# Dependence of the minimum direct gap of CaGaGeH (P3m1) on biaxial strain in the (0001) plane

For CaGaGeH (P3m1), the biaxial strain in the (0001) plane is sought at which the minimum direct gap equals 0.624 eV, with a tolerance of 0.030 eV. The values are obtained from calculations with revPBE in FLEUR MaX-R8.1. The atomic positions and cell shapes were taken from earlier relaxations carried out with PBE. Only the settings -1, 0, +1 and +2 % are accessible to calculation.

The first run, at 0 %, gives 0.875 eV. This value is too high, and a single run does not indicate in which direction to proceed. A second run is therefore made at +2 %, giving 0.433 eV. Drawing a straight line through the two most recent runs gives an estimate of about +1.1 %. Of the available settings, +1 % lies nearest, and the run there gives 0.641 eV. With this result the target of 0.624 eV is met within the tolerance, and the search is complete.